# Adjusting share of Ta replaced by W to reach a set density for TaB2 (P6/mmm)

Calculations with PBEsol in GPAW 26.7.0 are used to find the share of Ta replaced by W at which the density of TaB2 (P6/mmm) equals 12.60 g/cm³ to within 0.04 g/cm³. Runs can only be made at the following settings: 0, 33.3, 66.7 and 100 %.

Starting at 100 %, the result is 13.10 g/cm³. With 66.7 %, the next run gives 12.81 g/cm³. This follows from the first run, which used the outermost setting and returned a value that was too high, so only one side of the range was left to search.

A straight line through the two latest points meets the target near 43 %, so 33.3 % is chosen. Result: 12.60 g/cm³. That meets the target of 12.60 g/cm³ within the set tolerance, so no further runs are needed.